**Finding the biaxial strain in the (0001) plane that gives ScGe2SbTe5 (P3m1) a target in-plane stress**

For ScGe2SbTe5 (P3m1), the biaxial strain in the (0001) plane is varied until the in-plane stress reaches -1.153 GPa within 0.200 GPa. Each run is an LDA calculation in SIESTA 5.4.2. At present, the runs are limited to -2.4, -1.2, +1.2 and +2.4 %.

The first run, at +2.4 %, gives 2.041 GPa. It is known that more stretching needs more tensile stress. With the current value too high, the next setting is +1.2 %, and it gives 1.075 GPa. The last two runs, joined by a straight line, point to about -1.6 %. The nearest setting available is -1.2 %, and it gives -1.124 GPa. This is within the tolerance, so the search ends here.

Below is a record of each run described so far, listed in the order in which it was carried out.

```
strain (%)  in-plane stress (GPa)
2.4                         2.041
1.2                         1.075
-1.2                       -1.124
```